We look for the biaxial strain in its plane at which MoS2 (single layer) has a mean nearest-neighbour distance of 2.425 Å, within 0.001 Å, using r2SCAN calculations in GPAW. Calculations are available only at the following settings: -1.2, 0, +1.2 and +2.4 %.

We start at 0 % and obtain 2.406 Å. The value so far is too low. Since stretching a crystal usually moves its atoms apart, the next run moves to +1.2 %, which gives 2.416 Å.

The last two runs, joined by a straight line, point to about +2.3 %. The run at +2.4 %, the nearest setting, gives 2.425 Å. This lies within the tolerance of the target, so the search ends after three runs.